Among 15 crystals that contain aluminium, we are looking for one whose mean nearest-neighbour distance is 2.56 Å, to within 0.04 Å. Each candidate is calculated in turn with PET-MAD-S 1.6 in UPET.

The table below lists the mean atomic mass of each candidate, which is already known.

```
candidate,structure,mean atomic mass (u)
NbAl3,I4/mmm,43.46
Zr10AlGaSn6,P-31m,95.62
AlGa4Bi5,I-4,135.08
SrMg2Al,P4/mmm,40.80
Al3AsP2,P3m1,36.30
Al3In3Sb5N,P3m1,87.35
Al5Rh2,P6_3/mmc,48.68
AlCuSeS,P-4,50.39
LiLu4AlSe8,F-43m,97.54
Ta2AlCu,Pmmm,113.11
Al5C3N,P6_3mc,20.55
ScAl3O6,P-3m1,22.19
Y2ScAlGaN5,Cm,38.95
Al3GaPN3,Cm,27.96
AlGa4InAs6,C222,72.52
```

For crystals that contain aluminium, earlier results point to a simple trend: the mean atomic mass and the mean nearest-neighbour distance tend to rise together, so a higher mean atomic mass mostly means a larger mean nearest-neighbour distance. That trend guides our choice.

1. We begin with ScAl3O6, which gives 1.89 Å.
2. We are too low, which points to a crystal with a higher mean atomic mass. With 95.62 u, Zr10AlGaSn6 fits, and it gives 2.87 Å.
3. A linear estimate from the last two results suggests a mean atomic mass of roughly 72.39 u. AlGa4InAs6, with 72.52 u, is the nearest candidate left, and its result is 2.47 Å.
4. A straight line through the last two results puts the target at a mean atomic mass of about 77.72 u. Of the candidates left, Al3In3Sb5N comes nearest (87.35 u), and it gives 2.58 Å.

So this crystal is the one we were searching for, and we can stop here.